# Searching crystals that contain yttrium for a target band gap

Aim of this experiment: find, among 10 crystals that contain yttrium, one with a band gap of 3.60 eV (tolerance 0.10 eV). Method: PBEsol in VASP 6.6.1, one candidate after the other. Earlier calculations already give the volume per atom for every candidate. These values are collected in the following table.

```json
[
  {"candidate": "Y6Sc4GaInN12", "structure": "C2/m", "volume per atom (Å³)": 12.912},
  {"candidate": "LaYIn2O6", "structure": "P3m1", "volume per atom (Å³)": 13.384},
  {"candidate": "La3Y3Ta2O14", "structure": "C2", "volume per atom (Å³)": 14.024},
  {"candidate": "YScNb2O8", "structure": "I-4", "volume per atom (Å³)": 11.425},
  {"candidate": "LaYGa2O6", "structure": "P3m1", "volume per atom (Å³)": 12.195},
  {"candidate": "YPt2", "structure": "cubic Laves", "volume per atom (Å³)": 18.223},
  {"candidate": "Y3Al4GaO12", "structure": "R3", "volume per atom (Å³)": 9.951},
  {"candidate": "Y2Pd2SiTe", "structure": "R3m", "volume per atom (Å³)": 21.903},
  {"candidate": "Y4In3Cu", "structure": "Im-3m", "volume per atom (Å³)": 24.451},
  {"candidate": "Y2ZrNb", "structure": "Pmm2", "volume per atom (Å³)": 24.309}
]
```

Previous results for crystals that contain yttrium suggest a rule we can use here: a larger volume per atom mostly comes with a smaller band gap. We pick candidates accordingly.

Run 1: Y2ZrNb, which gives 0.00 eV.

The result is below the target. We therefore choose a candidate with a smaller volume per atom, namely LaYGa2O6 (12.195 Å³), and obtain 1.22 eV.

We are below the target and go to a smaller volume per atom: the calculation for Y3Al4GaO12, with a volume per atom of 9.951 Å³, yields 3.58 eV.

Hence this crystal is the one we set out to find, and the search ends.